At what pressure does the mean nearest-neighbour distance of ZrZn2AuPd4 (R-3m) come to 2.7088 Å, within 0.0030 Å? I answered this with SevenNet-l3i5 calculations in SevenNet 0.13.0. Only a fixed set of settings was available for the calculations, namely 0, 2.5, 5 and 10 GPa, so the answer has to be one of these.

Starting at 0 GPa gives a value of 2.7229 Å. It is known that pressure usually brings the atoms closer together. As the result up to this point was too high, this pointed towards 2.5 GPa, which gave 2.7073 Å. This is close enough to 2.7088 Å to meet the tolerance, and so the search ended. Interpolation between the runs places exactly 2.7088 Å at about 2.26 GPa.